Finding a crystal with a given electron affinity among films that contain sulfur

The task is to find which of 12 films that contain sulfur has an electron affinity of 4.3 eV, within 0.1 eV. For this, the electron affinity of one candidate after another is calculated with LDA, using Quantum ESPRESSO. The table below gives the mean nearest-neighbour distance for each candidate, as obtained in earlier calculations.

| candidate | crystal structure | film | mean nearest-neighbour distance (Å) |
|---|---|---|---|
| Fe3Se2S4(001) | – | 8 Å, Se at the surface | 2.15 |
| FeS2(001) | – | 8 Å, S at the surface | 2.13 |
| Zn2GeS4(101) | I-42m | 14.0 Å | 2.22 |
| Ti3S2O4(001) | – | 9 Å, S at the surface | 1.91 |
| ZnCd2Te2S(010) | Imm2 | 8.6 Å | 2.54 |
| Pb2SeS(110) | P4/mmm | 8.9 Å | 2.87 |
| ZnS(10-10) | P6_3mc | 7.5 Å | 2.19 |
| ZrSO(001) | P2_13 | 11.3 Å | 2.17 |
| Ag6SO2(111) | – | 8 Å, S at the surface | 2.07 |
| Pb5SeS4(100) | I4/mmm | 8.3 Å | 2.73 |
| MgZn3CdS5(11-20) | R3m | 5.8 Å | 2.28 |
| Cd2SeS(100) | Pmn2_1 | 8.3 Å | 2.48 |

The choice of candidates can be guided by earlier results for films that contain sulfur. In those, the electron affinity was mostly smaller when the mean nearest-neighbour distance was larger.

A value of 4.5 eV is obtained for Cd2SeS(100), the first candidate. This result is too high, so a crystal with a larger mean nearest-neighbour distance is chosen next: ZnCd2Te2S(010), whose mean nearest-neighbour distance is 2.54 Å. It gives 4.4 eV. The crystal that was sought has thus been found.